This memo tracks a search: for WMoTe4 (P-6m2), what pressure brings the band gap to 0.941 eV within 0.010 eV? Each run uses G0W0@PBE in VASP. Before these calculations, the structures were relaxed with a different method, rev-vdW-DF2. The settings available for runs are 0, 1, 2 and 4 GPa, and only those.

Our first run is at 0 GPa. It comes out at 1.032 eV. Too high at the very first setting, which was already at the edge of the range. So the search can only continue on one side, and 2 GPa is the next stop. It returns 0.875 eV. From the last two runs, a linear estimate lands at about 1.2 GPa. The closest setting we can use is 1 GPa. Result: 0.940 eV. The search ends here, since this is within the tolerance. Total: three runs.

Here is the full list of runs described above, in order:

```
pressure (GPa)  band gap (eV)
0                       1.032
2                       0.875
1                       0.940
```